Finding a crystal with a set formation energy among crystals that contain copper

For 10 crystals that contain copper, PBEsol calculations in GPAW 26.7.0 determine the formation energy one crystal at a time until one matches −0.283 eV/atom within 0.030 eV/atom.

The table below shows the mean nearest-neighbour distance of each candidate, as found in earlier calculations.

```
candidate   structure  mean nearest-neighbour distance (Å)
NiCu            P-3m1                                2.461
Mn2CuSn          Ama2                                2.539
Cu6BiSbTe8       Amm2                                2.574
CuAgCl2          P3m1                                2.332
AlNiCu           Imm2                                2.486
Co5CuS8         F-43m                                2.174
NiCu2Sn          Pmmn                                2.581
K2CuAuO4         Amm2                                2.067
Zn2InCuS4       I-42m                                2.317
LuYCu6           R-3m                                2.516
```

The search draws on a trend from earlier results: crystals that contain copper with a larger mean nearest-neighbour distance mostly have a higher formation energy.

The first candidate is Zn2InCuS4, with a formation energy of −0.672 eV/atom. Since the value is too low, we move to a larger mean nearest-neighbour distance and calculate Mn2CuSn (2.539 Å), which yields 0.123 eV/atom. A linear estimate through the last two results gives a mean nearest-neighbour distance of about 2.426 Å for the target. NiCu, at 2.461 Å, comes closest among those left and yields 0.032 eV/atom. That is too high, so the next candidate has a smaller mean nearest-neighbour distance: CuAgCl2, at 2.332 Å. It gives −0.400 eV/atom. The results so far and the search rule suggest that the wanted crystal should have a mean nearest-neighbour distance between 2.332 Å and 2.461 Å. No untried candidate falls in this range, so the search stops here. Across four runs, the closest value is −0.400 eV/atom, for CuAgCl2.